Density of Cr2AlC (P6_3/mmc) as a function of biaxial strain in the (0001) plane

At which biaxial strain in the (0001) plane does Cr2AlC (P6_3/mmc) attain a density of 5.366 g/cm³, to within 0.020 g/cm³? This was determined from PBEsol calculations performed with Quantum ESPRESSO. Calculations are available only at the following settings: -1.2, 0, +1.2 and +2.4 %.

At 0 %, the calculation gives 5.509 g/cm³.

It is known that stretching a crystal usually lowers its density. As the value so far was too high, the search moved to +2.4 %, where the result was 5.330 g/cm³.

Because the target lies between the values at 0 % and +2.4 %, an intermediate setting, +1.2 %, was tried. It gives 5.415 g/cm³.

The search ends without a setting that meets the tolerance. The target of 5.366 g/cm³ falls between the results obtained at +1.2 % and +2.4 %, which are adjacent among the available settings. The nearest value, 5.330 g/cm³, belongs to +2.4 %. A straight line between the two results would reach the target at about +1.9 %.